We seek the share of In replaced by Al at which the lattice parameter c of GaInAs2 (P3m1) comes to 6.5636 Å, within 0.0100 Å. Each run is a calculation with SevenNet-l3i5+D3(BJ) in SevenNet. Only the settings 0, 33.3, 66.7 and 100 % can be computed.

At 66.7 %, the calculation yields 6.6477 Å.

The result lies above the target. A single run cannot reveal the trend, so the next run is at 100 %. The value there is 6.5676 Å. This value is close enough to the target of 6.5636 Å. No further run is needed.